### Finding the biaxial strain in the (001) plane that gives GaAlSb2 (P-4m2) a chosen band gap

The question is which biaxial strain in the (001) plane brings the band gap of GaAlSb2 (P-4m2) to 0.833 eV, within 0.010 eV. Calculations with HSE06@PBE in GPAW answer it. These calculations start from structures relaxed with r2SCAN. The available settings are -1.2, 0, +1.2 and +2.4 %. No others can be run.

Starting at 0 % yields 0.961 eV. That is too high. The direction is not yet clear, so a second run follows at +1.2 %. It gives 0.836 eV. This meets the target of 0.833 eV within the tolerance. The search stops after two runs.